Search for a target minimum direct gap among crystals that contain germanium

The minimum direct gap of 9 crystals that contain germanium is calculated one candidate after another with BLYP in SIESTA, until one is within 0.100 eV of 0.498 eV.

From earlier calculations, the volume per atom of each candidate is known. The values are given in the following table.

```
candidate          structure  volume per atom (Å³)
SiGeO4                    Cc                  15.4
HfGeO3      cubic perovskite                  14.2
CsRbGeF6               F-43m                  20.6
ScTaPd2Ge2               R3m                  19.6
Ga4GeO8                 C2/m                  11.9
ZrGeO4                 P-4m2                  11.6
HfGeO4                 P-4m2                  11.5
SiGeN2O                   Cc                  13.6
TiGeO4                 F-43m                  23.8
```

The choice was guided by earlier results for crystals that contain germanium, in which a larger volume per atom mostly comes with a larger minimum direct gap. The first candidate is TiGeO4, with a minimum direct gap of 3.984 eV. Because the result is too high, SiGeO4 is calculated next, as its volume per atom of 15.4 Å³ is smaller. It gives 3.972 eV. The result is too high, so a crystal with a smaller volume per atom is chosen next: HfGeO4, with 11.5 Å³. It gives 0.566 eV. With this result the search is complete: this crystal is the one required.